# The effective electron mass of crystals of space group P-4m2 and a search for a target value

Using VASP with r2SCAN, the effective electron mass is calculated for one candidate at a time, to find which of 14 crystals of space group P-4m2 has a value of 0.10 mₑ, within 0.02 mₑ.

Earlier calculations give the band gap for every candidate, as shown in the following table.

| candidate | band gap (eV) |
|---|---|
| Cd6Te5S | 1.07 |
| Hf3SnO8 | 3.28 |
| AlGaIn2P4 | 1.75 |
| InAlSb2 | 0.93 |
| Ga3BP2N2 | 0.53 |
| BaLiCuO2 | 2.38 |
| AlGaIn2Sb4 | 0.43 |
| MgZn2PbTe4 | 1.05 |
| CsKCdSe2 | 1.25 |
| AlInSbP | 0.53 |
| Mg3Zn3Se4S2 | 2.56 |
| Al2SbP | 0.93 |
| CdZnS2 | 1.92 |
| CsKMgSe2 | 2.03 |

For crystals of space group P-4m2, previous calculations suggest that a larger band gap usually goes together with a larger effective electron mass. The search made use of this trend. The first calculation is for Hf3SnO8 and gives 0.47 mₑ. The result lies above the target, so Cd6Te5S is tried next, as its band gap is smaller (1.07 eV). It gives 0.09 mₑ. With this value inside the tolerance, this crystal is the one that was looked for.